For LiZnPS4 (I-4), the aim was to find the pressure at which the density came to 2.677 g/cm³, to within 0.008 g/cm³. This was done by calculations with PBEsol, using VASP 6.6.1. Calculations could be performed at 0, 0.5, 1 and 2 GPa, and at these settings alone.

Starting at 2 GPa, the calculation gave 2.793 g/cm³. So far the result had been too high. It is known that pressure raises the density. The search therefore moved to 1 GPa, and this gave 2.720 g/cm³. A linear estimate from the last two runs placed the target near 0.41 GPa. The run was made at the nearest available setting, 0.5 GPa, and gave 2.681 g/cm³. This lay within the tolerance of the target, and the search ended there after three runs.